At which pressure does the mean nearest-neighbour distance of ScNi2 (cubic Laves) reach 2.4926 Å, within 0.0020 Å? Calculations with LDA in GPAW are used to find it. The available settings are 0, 2.5, 5 and 10 GPa, and runs at any other setting are not possible.

The search begins at 0 GPa, which gives 2.5161 Å.

Value too high. The correction follows from the fact that pressure usually brings the atoms closer together, so 5 GPa is run next and gives 2.4937 Å. This matches the target within tolerance. Two runs in total.